### Which biaxial strain in the (001) plane gives MnSi (P2_13) the volume per atom we want?

Using PET-OMat-S in UPET 0.3.1, I look for the biaxial strain in the (001) plane at which the volume per atom of MnSi (P2_13) equals 11.463 Å³, within 0.010 Å³. You can choose among -1.5, -1, -0.5 and 0 %, since these are the settings at which runs can be done.

At -1.5 %, the first result is 11.297 Å³. The value so far is too low. Since stretching a crystal usually gives it more volume, I know which side to search on, and I try -1 % next. It gives 11.381 Å³.

The linear estimate from the last two runs is about -0.51 %. I use -0.5 %, the nearest available setting, which gives 11.468 Å³. That is close enough to 11.463 Å³, and the search ends.